The question here was which of the 9 point defects in crystals that contain copper reaches a change in volume per atom of 1.7 % to within 0.2 %. I used SOGGA in VASP and calculated the candidates one after the other.

I started from earlier calculations of the distance to the site's neighbours, which I collected for all candidates in this table:

| candidate | crystal structure | defect | mean distance to neighbours (Å) |
|---|---|---|---|
| In2CuAsSe2 | I-4m2 | Br-doped, cell of 30 atoms | 2.78 |
| CuScO2 | P6_3/mmc | Hf-doped, cell of 32 atoms | 2.08 |
| CuCSN | R3m | 12.5% Co | 1.84 |
| AlCuO2 | P6_3/mmc | 25% Pb | 2.31 |
| Cu2GeO4 | I4_1/amd | Ga-doped, cell of 28 atoms | 1.86 |
| GaCuHg2Te4 | I-4 | Mg-doped, cell of 40 atoms | 2.77 |
| Cu2ZnSnSe4 | I-4 | Y-doped, cell of 32 atoms | 2.70 |
| InCuSe2 | I-42d | Ca-doped, cell of 32 atoms | 2.78 |
| Cu | fcc | 6.25% Be | 2.47 |

Among point defects in crystals that contain copper, a larger distance to the site's neighbours mostly goes with a larger change in volume per atom, according to earlier results. This helped me decide which candidate to try.

I began the search with AlCuO2 with 25% Pb and obtained 12.1 %. Because the result was too high, I looked for a smaller distance to the site's neighbours and chose CuCSN with 12.5% Co at 1.84 Å. I got -1.1 %. A straight line through the last two results puts the target at a distance to the site's neighbours of about 1.94 Å. Of the candidates left, Ga-doped Cu2GeO4 (1.86 Å) comes nearest, and it gave -0.2 %. Since the result was below the target, I moved to a larger distance to the site's neighbours and tried Hf-doped CuScO2 (2.08 Å), which gave 0.5 %. In the end, the search gave no crystal in the range I needed. My results and the search rule placed the wanted distance to the site's neighbours between 2.08 Å and 2.31 Å, and none of the candidates still open to me has a value there. The nearest result I obtained belongs to Hf-doped CuScO2, with 0.5 %.